We ask at which pressure the minimum direct gap of InAgO2 (R-3m) reaches 1.27 eV, within 0.03 eV, and answer this with calculations using LDA in Quantum ESPRESSO. The structures we use had previously been relaxed with a different method, PBEsol. Only the settings 0, 5, 10 and 20 GPa enter the calculations, so the answer must come from among them.

At 0 GPa, the first calculation yields 0.99 eV.
With the first run at the edge of the range and its value too low, every remaining candidate lies on one side. The search turns to 10 GPa and obtains 1.19 eV.
A further step in the same direction, to 20 GPa, follows and gives 1.32 eV.
No available setting meets the target. The target of 1.27 eV lies between the results for 10 GPa and 20 GPa, which are neighbours, and 20 GPa comes closest with 1.32 eV. Linear interpolation between them places the target near 16.2 GPa.

All of these runs appear in the following table, in the order in which they were carried out.

```json
[
  {"pressure (GPa)": 0, "minimum direct gap (eV)": 0.99},
  {"pressure (GPa)": 10, "minimum direct gap (eV)": 1.19},
  {"pressure (GPa)": 20, "minimum direct gap (eV)": 1.32}
]
```